For ZrPtGe (half-Heusler), the strain along [110] under uniaxial stress is varied until the band gap reaches 1.200 eV within 0.020 eV, with each run calculated by mBJ in VASP 6.6.1. The crystal structures had been relaxed with PBEsol before these calculations. The choice is limited to -3, -2, -1 and 0 %, because runs were possible only at these settings.

We start at 0 %, which gives 1.366 eV. With the first run at the limit of the range and its value too high, only the settings on the far side were left to try. -1 % came next and gave 1.301 eV. A linear estimate based on the last two runs points to about -2.6 %. We therefore run at -3 %, the closest available setting, and obtain 1.152 eV. The last two runs give a linear estimate of about -2.4 %. The nearest setting to this is -2 %, where the result is 1.229 eV. No available setting meets the target. The results for -3 % and -2 % enclose 1.200 eV, yet both lie outside the tolerance. Of these, -2 % comes closest with 1.229 eV. Interpolating in a straight line gives about -2.4 % for the setting that would match.